# Target band gap of MgSnS2 (single layer) via control of strain along a shortest lattice vector under uniaxial stress

The question is at which strain along a shortest lattice vector under uniaxial stress the band gap of MgSnS2 (single layer) equals 1.879 eV, to within 0.007 eV. It is answered by r2SCAN calculations carried out in GPAW 26.7.0. Runs are available only at the following settings: 0, +1, +2 and +4 %.

The initial calculation at 0 % yields 1.898 eV.

The first run used a setting at one end of the available range and gave a value above the target. Only settings on one side remain. The next run uses +1 % and gives 1.880 eV. The result agrees with the target of 1.879 eV within the tolerance. The search is complete after two runs.